The aim is to find, among 15 crystals of space group Cmme, a crystal whose volume per atom is 17.6 Å³ to within 0.5 Å³. Candidates were calculated one after another using r2SCAN in the unnamed code.

The following table gives the previously known mean atomic mass for every candidate.

| candidate | mean atomic mass (u) |
|---|---|
| InSn | 117 |
| Mg3SbAs | 54 |
| Al2CoCu | 44 |
| Li3InO2 | 28 |
| TaWMo4 | 125 |
| InAg3O2 | 78 |
| ScGeBiTe4 | 120 |
| InAu3O2 | 123 |
| InCuO | 65 |
| VMoGe4 | 73 |
| InAuO | 109 |
| NaAuO | 79 |
| Al2CuIr | 77 |
| AgAuO | 107 |
| InCu3O2 | 56 |

The selection is guided by earlier results for crystals of space group Cmme: in these, a higher mean atomic mass mostly goes with a larger volume per atom. The search begins with Al2CuIr, which gives 13.3 Å³. To raise the result, a candidate with a higher mean atomic mass is needed. AgAuO, at 107 u, gives 17.7 Å³. This crystal meets the target within the tolerance and is the one sought.